# How I picked one of the crystals of two elements for its bulk modulus

Here the goal is a bulk modulus of 58.6 GPa, to within 5.0 GPa, among 10 crystals of two elements. I did the calculations one by one with PET-OMat-S in UPET.

Here is the volume per atom for each candidate, taken from earlier calculations:

```
candidate  structure  volume per atom (Å³)
Zr3N2            R3m                 14.68
InAs            Pa-3                 26.96
Ta2Ag      CdI2 type                 18.19
CoCu            P2/m                 11.34
CuAg            Pmmn                 14.97
In3Ag2         P-3m1                 23.98
MgAl3           Cmmm                 17.79
ScN         P6_3/mmc                 13.62
Ge3Pb         P6_3mc                 28.66
TiMo3         P4/mmm                 15.72
```

I chose the next candidate using a trend from earlier results: for crystals of two elements, a larger volume per atom mostly means a lower bulk modulus.

The first candidate is InAs, and its bulk modulus comes out as 46.1 GPa.

That is too low. The next candidate has a smaller volume per atom. It is In3Ag2, at 23.98 Å³, and it gives 52.7 GPa.

To bring the value up, MgAl3 is chosen for its smaller volume per atom (17.79 Å³). Result: 57.9 GPa.

So this is the crystal I was looking for.